Search among crystals that contain scandium for a target band gap

Using Quantum ESPRESSO and PBE, the band gap is calculated for candidates from a set of 9 crystals that contain scandium, one at a time, until a value within 0.100 eV of 3.335 eV is found. The candidates and their formation energy, as obtained in earlier calculations:

| candidate | formation energy (eV/atom) |
|---|---|
| YSc6N7 (Immm) | -1.866 |
| ScNbSn2O6 (Amm2) | -2.274 |
| Ba2ScTaO6 (Amm2) | -3.132 |
| Sc2CdSi2O8 (P-3c1) | -2.748 |
| Cs2NaScF6 (P4/mmm) | -3.266 |
| Sc3Ga2N5 (Immm) | -1.125 |
| ScAl4GaIn2N8 (Cm) | -0.842 |
| LaYSc2O6 (Pm) | -3.408 |
| Sc3Ta3Cd2 (P-4m2) | 0.128 |

Among crystals that contain scandium, a higher formation energy has mostly gone with a smaller band gap in earlier results. The next candidate is chosen on this basis.

For Ba2ScTaO6, the first crystal calculated, the band gap comes out as 1.641 eV. Since the value falls short of the target, the search moves to a lower formation energy. LaYSc2O6, at -3.408 eV/atom, gives 3.318 eV. This is the crystal that was looked for. No further candidates are examined.